Crystals that contain carbon: identification of a crystal with a specified Young's modulus

Which of 13 crystals that contain carbon has a Young's modulus of 543 GPa within 10 GPa? To answer this, the Young's modulus was calculated candidate by candidate using PBE in the unnamed code. Values of the formation energy from earlier calculations are collected below for all candidates.

```json
[
  {"candidate": "TaSiC2 (P-4m2)", "formation energy (eV/atom)": 0.17},
  {"candidate": "Nb2WCN2 (P3m1)", "formation energy (eV/atom)": -0.76},
  {"candidate": "TiNbInC (P-6m2)", "formation energy (eV/atom)": -0.62},
  {"candidate": "Si4GeSnC2 (Pm)", "formation energy (eV/atom)": 0.32},
  {"candidate": "Ta2C (P-31m)", "formation energy (eV/atom)": -0.61},
  {"candidate": "Ge11C (P3m1)", "formation energy (eV/atom)": 0.25},
  {"candidate": "Si2GeSn3C6 (Cm)", "formation energy (eV/atom)": 0.48},
  {"candidate": "HfTi5W2C8 (C2/m)", "formation energy (eV/atom)": -0.69},
  {"candidate": "WSi3C4 (P3m1)", "formation energy (eV/atom)": 0.01},
  {"candidate": "NbMo3C2N2 (P3m1)", "formation energy (eV/atom)": -0.38},
  {"candidate": "Ge3C5 (P-43m)", "formation energy (eV/atom)": 0.68},
  {"candidate": "TaWC2 (P4/mmm)", "formation energy (eV/atom)": -0.21},
  {"candidate": "Ta3Mo2C5 (Immm)", "formation energy (eV/atom)": -0.35}
]
```

Within crystals that contain carbon, earlier results link a higher formation energy to a lower Young's modulus in most cases. The candidates were chosen on this basis. Starting with TaSiC2, the Young's modulus comes out as 167 GPa. The value lies below the target. Nb2WCN2, whose formation energy is lower at −0.76 eV/atom, was calculated next and gives 541 GPa. With 541 GPa, Nb2WCN2 satisfies the target of 543 GPa. In total, two runs were made.